**Targeting a given maximum zone-centre phonon frequency without LO shift within crystals of space group R3m**

The search covers 12 crystals of space group R3m, with the aim of finding a maximum zone-centre phonon frequency without LO shift of 363.9 cm⁻¹ (tolerance 10.0 cm⁻¹). Candidates were calculated one after another with PBE in the unnamed plane-wave code. Values of the volume per atom from earlier calculations are collected below for all candidates.

| candidate | volume per atom (Å³) |
|---|---|
| AlIn4Sb3P2 | 31.1 |
| AlIn4Sb3N2 | 26.3 |
| ZnSiSb2 | 28.6 |
| HfTi3CN3 | 10.3 |
| Mg5Te2S3 | 27.3 |
| InAlN2 | 13.3 |
| In4CdAs4O | 27.2 |
| Al2In3P5 | 24.1 |
| GaIn4P5 | 25.3 |
| Tl3AsSe3 | 31.5 |
| AlIn4Sb3As2 | 32.4 |
| YSc3AlN5 | 11.5 |

Among crystals of space group R3m, a larger volume per atom has mostly gone with a lower maximum zone-centre phonon frequency without LO shift in earlier results, and the selection was made accordingly. The search starts with In4CdAs4O, which gives 479.5 cm⁻¹. The value lies above the target. AlIn4Sb3As2, whose volume per atom is larger at 32.4 Å³, was calculated next and gives 302.7 cm⁻¹. Linear estimate: a volume per atom of about 30.6 Å³. Nearest remaining candidate: AlIn4Sb3P2, with 31.1 Å³. Result: 309.2 cm⁻¹. This is below the target, so a crystal with a smaller volume per atom was chosen next: ZnSiSb2, whose volume per atom is 28.6 Å³. It gives 342.2 cm⁻¹. Connecting the last two results by a straight line gives a volume per atom of about 27.0 Å³ for the target. The next candidate, Mg5Te2S3 (27.3 Å³), gives 380.5 cm⁻¹. The search ended without a match. From the results obtained and the selection rule, the target crystal is expected to have a volume per atom between 27.3 Å³ and 28.6 Å³, but none of the untried candidates falls in this interval. The closest value was obtained for Mg5Te2S3, at 380.5 cm⁻¹.